Control of mean nearest-neighbour distance in HgCdTe2 (P-4m2) by biaxial strain in the (100) plane

At what biaxial strain in the (100) plane does the mean nearest-neighbour distance of HgCdTe2 (P-4m2) reach 2.8320 Å, within 0.0010 Å? Calculations with PBEsol in VASP are used to answer this. Calculations are available only at -1, 0, +1 and +2 %.

A first calculation at 0 % gives 2.8154 Å. Given that stretching a crystal usually moves its atoms apart and that the present value is too low, the next run uses +1 %. Its result is 2.8241 Å. Drawing a straight line through the last two results gives about +1.9 % for the target. We use +2 %, the nearest available setting, and obtain 2.8324 Å. The target value 2.8320 Å is reached within the tolerance, which ends the search.